The question is at which biaxial strain in the (001) plane the strain normal to the plane of TiB (Pnma) equals 0.46 %, to within 0.08 %. It is answered by PET-MAD-S 1.6 calculations carried out in UPET. Runs are available only at the following settings: -2, -1, +1 and +2 %.

The first run is made at +2 % and gives -0.78 %. As a crystal that is stretched in a plane usually gets thinner across it, a value that is too low indicates on which side to continue. The next run uses +1 % and yields -0.40 %. The last two results, joined by a straight line, put the target near -1.3 %. The run is made at -1 %, the closest available setting, and gives 0.41 %. The search is terminated: the tolerance is satisfied after three runs.